We search 15 crystals that contain carbon for a crystal with a density of 6.2 g/cm³, accepting deviations up to 0.3 g/cm³. Each candidate is calculated separately with r2SCAN in VASP. Already available for every candidate is the mean atomic mass, listed in the following table.

| candidate | mean atomic mass (u) |
|---|---|
| Nb6CN5 (P2/m) | 53 |
| GeSn2C (P-4m2) | 81 |
| Hf2Ti3CN4 (R-3m) | 57 |
| Hf3TiAl2C2 (P-3m1) | 83 |
| TiNbC2 (P2/m) | 41 |
| MgCoNi2C (P4/mmm) | 43 |
| Nb8CN7 (C2/m) | 53 |
| Ta3NbC4 (P-6m2) | 85 |
| Zr6CN5 (C2/m) | 52 |
| Si4GeSnC2 (Pm) | 41 |
| Zr3HfC3N (R3m) | 63 |
| NaLiB2C2 (P-3m1) | 13 |
| RuWC (R3m) | 99 |
| Ti2AlC (P6_3/mmc) | 34 |
| Hf4PtSnC4 (P3m1) | 108 |

Since earlier results for crystals that contain carbon show a higher density mostly accompanying a higher mean atomic mass, this relation serves as a guide in the search.

For Ta3NbC4, with which the search opens, the result is 10.8 g/cm³.

Since the result lies above the target, we turn to a crystal with a lower mean atomic mass, namely TiNbC2 at 41 u. It gives 6.4 g/cm³.

The crystal therefore matches the target within the tolerance and is the one the search was looking for.